Using VASP 6.6.1 at the r2SCAN level, we search for the strain along [001] under uniaxial stress that brings the density of TaNb4N5 (Cm) to 9.632 g/cm³ within 0.008 g/cm³. Within this study, simulations are restricted to -3, -2, -1 and 0 %.

Initially, at 0 %, the value is 9.527 g/cm³.

Because stretching a crystal usually lowers its density, a result that is too low points to -2 % as the next setting. This run gives 9.635 g/cm³.

This lies within the tolerance of the target, so the search ends after two runs.